This section searches 11 crystals of space group I-4 for one with a maximum zone-centre phonon frequency without LO shift of 427.4 cm⁻¹. A deviation of 10.0 cm⁻¹ is allowed. Each candidate is calculated separately with PET-MAD-S 1.6+D3(BJ) in UPET 0.3.1. Earlier calculations provide the mean nearest-neighbour distance of all candidates. These values are listed below.

```
candidate  mean nearest-neighbour distance (Å)
ZnSnPbSe4                               2.5547
AlGa4As5                                2.4423
ZnGePbSe4                               2.4741
GaCu2BSe4                               2.2009
InAsS4                                  2.2247
ZnAlInS4                                2.3017
Mg2SiSnN4                               1.8783
TiSnS4                                  2.2932
AlGa4P5                                 2.3498
HfTiS4                                  2.2831
ZnAlBiS4                                2.3397
```

The choice of candidate follows earlier results. For crystals of space group I-4, the maximum zone-centre phonon frequency without LO shift mostly falls as the mean nearest-neighbour distance rises.

The first candidate is ZnSnPbSe4. Its maximum zone-centre phonon frequency without LO shift comes out as 228.5 cm⁻¹. The value lies below the target. A crystal with a smaller mean nearest-neighbour distance is therefore next. This is ZnAlInS4, at 2.3017 Å. The result is 448.9 cm⁻¹. A straight line through the last two results puts the target at a mean nearest-neighbour distance of about 2.3264 Å. Of the remaining candidates, ZnAlBiS4 comes nearest, with 2.3397 Å. It gives 429.1 cm⁻¹. The result lies within the tolerance. This crystal is the answer, found after three runs.